Target: an in-plane stress of 4.83 GPa ± 0.50 GPa for Si3N4 (P31c). Runs with PBE in Quantum ESPRESSO vary the biaxial strain in the (0001) plane until the target is met. Runs are possible only at -1, -0.5, +0.5 and +1 %.

We start at -0.5 % and get -2.34 GPa.

With the value too low, the search turns to +1 %, because more stretching needs more tensile stress. The run gives 4.64 GPa. The result is close enough to the target of 4.83 GPa. The search stops here.